**Locating a required transverse speed of sound among crystals of four elements**

With SevenNet-l3i5 in SevenNet, 11 crystals of four elements are calculated one at a time until a transverse speed of sound within 0.100 km/s of 2.920 km/s is found.

Earlier calculations give the following values of volume per atom for the candidates.

```json
[
  {"candidate": "Au2AsPO8", "structure": "C2", "volume per atom (Å³)": 15.88},
  {"candidate": "NaLiAl2O4", "structure": "C2/m", "volume per atom (Å³)": 9.11},
  {"candidate": "ScInSi2O7", "structure": "C2", "volume per atom (Å³)": 12.14},
  {"candidate": "AlGa3Cu4O8", "structure": "C2/m", "volume per atom (Å³)": 11.06},
  {"candidate": "Ge3SnTe2Se2", "structure": "Pm", "volume per atom (Å³)": 27.47},
  {"candidate": "ZrTi2Pb3O9", "structure": "P-3m1", "volume per atom (Å³)": 13.50},
  {"candidate": "ZrV3Si2Ge2", "structure": "Pm", "volume per atom (Å³)": 15.10},
  {"candidate": "HfSiGe2O8", "structure": "P2", "volume per atom (Å³)": 9.73},
  {"candidate": "Mg4Hg2TeSe5", "structure": "P3m1", "volume per atom (Å³)": 29.35},
  {"candidate": "Hf2SiSnO8", "structure": "I-4m2", "volume per atom (Å³)": 12.19},
  {"candidate": "GaCdBiTe", "structure": "R3m", "volume per atom (Å³)": 34.99}
]
```

Among crystals of four elements, earlier calculations indicate that a larger volume per atom usually goes with a lower transverse speed of sound, and the search is guided accordingly.

The first candidate is NaLiAl2O4, and its transverse speed of sound comes out at 5.078 km/s. The result exceeds the target. The next candidate therefore has a larger volume per atom: Ge3SnTe2Se2 (27.47 Å³), which gives 1.270 km/s. Since the value lies below the target, ZrV3Si2Ge2 is chosen for its smaller volume per atom of 15.10 Å³. Its result is 2.993 km/s. The crystal sought has thus been found, and the search is complete.